**Which pressure gives BaF2 (fluorite) the mean nearest-neighbour distance we want?**

The task is to find the pressure at which BaF2 (fluorite) has a mean nearest-neighbour distance of 2.565 Å, within 0.004 Å. I use PBEsol in VASP for the calculations. I can only run the calculations at 0, 2, 4, 6 and 8 GPa, so the answer must be picked from these settings.

I start at 0 GPa and get 2.655 Å. The value so far is too high. Since pressure usually brings the atoms closer together, I know which side to search on, and I try 2 GPa next. It gives 2.628 Å. The linear estimate from the last two runs is about 6.7 GPa. I use 6 GPa, the nearest available setting, which gives 2.585 Å. A straight line through the last two runs reaches the target at about 7.9 GPa. The nearest setting available is 8 GPa, and it gives 2.567 Å. Close enough: the search finishes here, after four runs in total.